**Required biaxial strain in the (010) plane for a target volume per atom in ZnCd2C3N6 (C2/m)**

The volume per atom of ZnCd2C3N6 (C2/m) depends on the biaxial strain in the (010) plane. Target: 12.47 Å³, tolerance 0.02 Å³. Each run is a PET-MAD-S 1.6 calculation in UPET. The run grid is fixed at -1, 0, +1 and +2 %. Points between these settings cannot be run.

At 0 %, the first calculation gives 12.22 Å³. It is known that stretching a crystal usually gives it more volume. The value is too low, so +2 % is the next setting. It gives 12.47 Å³. This falls within the tolerance, and the search is done.